The question is which of 10 crystals that contain germanium has a density of 5.134 g/cm³, within 0.100 g/cm³. The density is calculated with rev-vdW-DF2 in VASP 6.6.1, one candidate at a time.

The mean atomic mass is available for all candidates. The table shows it.

| candidate | structure | mean atomic mass (u) |
|---|---|---|
| Ge2Bi2Te5 | P-3m1 | 133.47 |
| Ge3SnSe4 | Cm | 81.56 |
| Zr3Ta3Ge2C4 | P3m1 | 84.15 |
| Ge4Se3S | P2_1 | 69.94 |
| Ge3SnSe2S2 | Imm2 | 69.83 |
| Ge2Sn2TeSe4S3 | P3m1 | 76.86 |
| GeSb2S4 | I-4m2 | 63.48 |
| MgTi2GeO6 | R3 | 28.87 |
| Lu2MnGeTe5 | P3m1 | 123.95 |
| Y2GeSb2Te7 | P3m1 | 115.60 |

Guide for the search: earlier results for crystals that contain germanium. In these, the density is mostly higher where the mean atomic mass is higher.

First, GeSb2S4 is tried. Its density is 4.559 g/cm³. The last result is too low. A crystal with a higher mean atomic mass is next. This is Ge3SnSe4, with a mean atomic mass of 81.56 u. It gives 5.526 g/cm³. A straight line through the last two results puts the target at a mean atomic mass of about 74.23 u. Among those left, Ge2Sn2TeSe4S3 comes nearest, at 76.86 u. It gives 5.366 g/cm³. The last result is too high. A crystal with a lower mean atomic mass is next. This is Ge4Se3S, with a mean atomic mass of 69.94 u. It gives 5.093 g/cm³. This crystal matches the target of 5.134 g/cm³. The search is complete after four runs.